The task is to find the pressure that brings the lattice parameter c of Cs4TiSnCl12 (P4/mmm) to 10.0947 Å. A deviation of up to 0.0200 Å is accepted. We use PBEsol in GPAW. The available settings are 0, 0.5, 1 and 2 GPa. No others can be used.

The first run, at 0 GPa, gives 10.2277 Å.

A value that is too high calls for a change of setting. Since pressure usually shortens the lattice parameters, the change went toward 1 GPa. This gave 9.9987 Å.

The last two runs define a straight line. It meets the target near 0.58 GPa. The nearest setting we can use is 0.5 GPa, which gives 10.1015 Å.

The result lies within the tolerance. No further runs are needed.